Task: among 14 point defects in crystals that contain titanium, find one with a defect formation energy of 1.776 eV (tolerance 0.100 eV). Method: PET-OMAD-S, in UPET 0.3.1, one candidate per run. Outward shift of the neighbours of the candidates, from earlier calculations:

```
candidate	crystal structure	defect	mean outward shift of neighbours (Å)
Ti2TaNbB8	Pmmm	B vacancy (site 1 of 2), cell of 23 atoms	0.012
HfTi2NbN4	C2/m	N vacancy (next to 2 Hf, 1 Nb and 3 Ti), cell of 31 atoms	0.033
TiWSi4	F222	Si vacancy (next to 9 Si, 3 Ti and 2 W), cell of 35 atoms	-0.037
TiZn3	Cu3Au type	Zn vacancy, cell of 31 atoms	-0.015
HfTi3CN	Amm2	C-on-N antisite, cell of 24 atoms	0.020
Ti2TaNbC4	P2/m	Nb vacancy, cell of 31 atoms	0.020
Zr4HfTiSi4	P4/m	Ti-on-Zr antisite, cell of 30 atoms	-0.050
LiTi2S4	spinel	S-on-Li antisite, cell of 28 atoms	0.078
TiMo2Si6	C222	Ti vacancy, cell of 35 atoms	-0.059
TiAs	P6_3/mmc	As vacancy (site 1 of 2), cell of 31 atoms	0.010
TiMoN2	Pmm2	Mo-on-Ti antisite, cell of 32 atoms	-0.003
HfTi2N3	P-3m1	N vacancy (next to 6 Ti), cell of 23 atoms	0.081
TiSi	Cmmm	Ti vacancy, cell of 31 atoms	-0.073
TiW2B6	R-3m	W-on-Ti antisite, cell of 36 atoms	0.018
```

The choice is guided by earlier results for point defects in crystals that contain titanium, in which those with a larger outward shift of the neighbours mostly also have a higher defect formation energy.

Run 1, the W-on-Ti antisite in TiW2B6: 3.381 eV.

Too high. Next candidate, smaller in outward shift of the neighbours: the Si vacancy in TiWSi4 (−0.037 Å), with 1.700 eV.

This meets the target of 1.776 eV, so the search ends with this crystal.